Which share of Rb replaced by Li brings the maximum zone-centre vibration frequency of RbI (rock salt) to a set value?

The task is to find the share of Rb replaced by Li at which RbI (rock salt) has a maximum zone-centre vibration frequency of 174.4 cm⁻¹, within 4.0 cm⁻¹. Calculations with PBEsol in Quantum ESPRESSO provide the answer. You can run the calculation only at 0, 25, 75 and 100 %.

A first calculation at 75 % gives 162.8 cm⁻¹. This lies too low. To learn which way the value moves, a second run at 0 % follows, giving 77.3 cm⁻¹.

The direction was wrong. A run at 100 %, on the opposite side, gives 172.2 cm⁻¹. This lies within the tolerance, so the search stops.